At what biaxial strain in the (10-10) plane does the density of Ge3SnTe4 (R-3m) come to 6.01 g/cm³, within 0.01 g/cm³? To find out, calculations were run with PET-OMat-S in UPET. Calculations are available only at the settings 0, +0.8, +1.6 and +2.4 %.

At 0 %, the first calculation yields 6.18 g/cm³. The value so far is too high. Since stretching a crystal usually lowers its density, the next run used +1.6 %, which gave 6.07 g/cm³.

A straight line fitted to the previous two runs crosses the target at about +2.47 %. The next calculation uses the closest available setting, +2.4 %, and yields 6.01 g/cm³. At +2.4 %, the value of 6.01 g/cm³ lies within the tolerance, so +2.4 % is the answer. In total, three runs were needed.